**A screen of crystals of space group R3m by elastic constant C33**

Using MACE-MPA-0 in MACE, we calculate the elastic constant C33 of 10 crystals of space group R3m one by one until one reaches 215.32 GPa, within 6.00 GPa. The following table collects the volume per atom of the candidates from earlier calculations.

| candidate | volume per atom (Å³) |
|---|---|
| Zr2Fe2AsI | 17.2 |
| Ga4SiPb | 22.0 |
| ZrMoSiN | 14.4 |
| AlGa7P6N2 | 18.3 |
| Sn2Pb3Se4S | 28.6 |
| ZrHfSn2O6 | 15.2 |
| Mg2Zn5O7 | 12.4 |
| GaTlP2 | 24.2 |
| MgSnSeC | 22.0 |
| ZrHfAl4C5 | 12.1 |

Within crystals of space group R3m, the elastic constant C33 has mostly been lower where the volume per atom is larger, according to earlier results. This rule, limited to crystals of space group R3m, steers the choice of candidates.

First calculated is Ga4SiPb, and the result is 46.57 GPa. The result falls short, and the next choice is ZrHfAl4C5, whose volume per atom of 12.1 Å³ is smaller. It yields 340.81 GPa. The last two points, on a straight line, reach the target at a volume per atom near 16.3 Å³. The nearest candidate still untried is Zr2Fe2AsI (17.2 Å³), which gives 218.77 GPa. At 218.77 GPa, the value for Zr2Fe2AsI is close enough to 215.32 GPa, so the search is complete after three runs.